Finding the biaxial strain in the (0001) plane that gives Al2SeS (P-6m2) a target maximum zone-centre phonon frequency without LO shift

We want the maximum zone-centre phonon frequency without LO shift of Al2SeS (P-6m2) to come to 474.32 cm⁻¹, give or take 0.70 cm⁻¹, and we look for the biaxial strain in the (0001) plane that does this. Each run is a PBE+D3(BJ) calculation in VASP 6.6.1. We can only run the calculation at the following settings: 0, +0.75, +1.5 and +2.25 %.

We begin with 0 %, which gives 483.92 cm⁻¹. The first run used a setting at one end of the range, and its value came out too high. That leaves only settings on one side, so the next run uses +0.75 %, which gives 479.19 cm⁻¹. Fitting a straight line through the last two results gives about +1.52 %. The next run is at +1.5 %, as close as we can get, and it gives 474.51 cm⁻¹. This meets the target: at +1.5 % the result is 474.51 cm⁻¹, within range of 474.32 cm⁻¹, after three runs.